Target: a formation energy of −0.82 eV/atom, within 0.05 eV/atom. Candidates: 15 crystals of three elements. Each is calculated in turn with PBEsol in Quantum ESPRESSO. For each candidate, the mean atomic mass is already known. It is given below.

```
candidate	structure	mean atomic mass (u)
Ga3As2P	Pmn2_1	65.00
Ga3AsN2	P6_3mc	52.02
Zn5CoO6	P3m1	40.15
Ga5Sb3N2	C2	74.19
Hg2SeS	Pmn2_1	128.05
NaTi2O4	spinel	26.10
Zn4Cd3O7	Imm2	50.77
Mg2SeS	Cm	39.91
FeNi2Pt	R-3m	92.08
Na2CuO2	I4/mmm	28.30
Zr2Ta3C5	C2/m	78.54
Co2NiCu2	Immm	60.73
Zn5TeS4	I-4m2	58.27
YGa2N3	Cm	45.06
Zn2BeS3	Imm2	39.33
```

Guide for the search: earlier results for crystals of three elements. In these, the formation energy is mostly higher where the mean atomic mass is higher. First, Ga3AsN2 is tried. Its formation energy is −0.20 eV/atom. The last result is too high. A crystal with a lower mean atomic mass is next. This is Na2CuO2, with a mean atomic mass of 28.30 u. It gives −1.05 eV/atom. Linear estimate: mean atomic mass of about 34.72 u. Nearest remaining candidate: Zn2BeS3, at 39.33 u. Result: −0.91 eV/atom. A linear estimate from the last two results gives a mean atomic mass of about 46.42 u. The closest remaining candidate is YGa2N3, with 45.06 u. Its result is −0.81 eV/atom. This crystal matches the target of −0.82 eV/atom. The search is complete after four runs.